The question addressed here is at which pressure the change in volume per atom of Si5Ge3 (Cm) comes to -7.87 %, allowing a deviation of 0.30 %. Calculations with SevenNet-l3i5, run in SevenNet 0.13.0, are used to answer it. Because runs are possible only at 2, 4, 6 and 8 GPa, any setting outside this list lies beyond what the data set can address.

The first run, at 6 GPa, gives -6.32 %. This is too high, and a single run does not show which way to move, so a second run is made at 4 GPa, which gives -4.47 %.

From a straight line through the previous two points, the target should lie at about 7.7 GPa. The run at 8 GPa, the closest setting available, returns -8.01 %. This meets the target of -7.87 % within the tolerance, and the search stopped after three runs in total.